# Finding a crystal with a set electronic permittivity among crystals that contain gallium

In this section I try to find which of 12 crystals that contain gallium has an electronic permittivity of 9.29 to within 0.10, calculating the electronic permittivity of one candidate after another with r2SCAN in the unnamed code. Before these calculations, the structures of the crystals had been relaxed with a different method, PBE.

From earlier calculations, the band gap is available for every candidate, as shown in the following table.

```json
[
  {"candidate": "GaAlN2", "structure": "P3m1", "band gap (eV)": 2.88},
  {"candidate": "GaN", "structure": "wurtzite", "band gap (eV)": 2.12},
  {"candidate": "ScAlGaInN4", "structure": "Pm", "band gap (eV)": 2.30},
  {"candidate": "Ga2CdSe4", "structure": "I-4", "band gap (eV)": 1.80},
  {"candidate": "ScGa2N3", "structure": "P6_3mc", "band gap (eV)": 2.47},
  {"candidate": "AlGa5N6", "structure": "P3m1", "band gap (eV)": 2.39},
  {"candidate": "ScGa5N6", "structure": "P3m1", "band gap (eV)": 2.27},
  {"candidate": "Sc3GaInN5", "structure": "Cm", "band gap (eV)": 1.86},
  {"candidate": "ScGa2InN4", "structure": "Pm", "band gap (eV)": 1.80},
  {"candidate": "GaP", "structure": "wurtzite", "band gap (eV)": 1.65},
  {"candidate": "YGa5N6", "structure": "P3m1", "band gap (eV)": 1.89},
  {"candidate": "Ga2CdS4", "structure": "I-4", "band gap (eV)": 2.57}
]
```

The choice of candidates was guided by earlier results for crystals that contain gallium, which show that those with a larger band gap mostly have a lower electronic permittivity.

Starting with Ga2CdSe4, the electronic permittivity comes out as 6.63. The value is below the target, so the search moves to a candidate with a smaller band gap. This is GaP, whose band gap is 1.65 eV, and it gives 9.34. That is within the tolerance, which identifies this crystal as the one being searched for.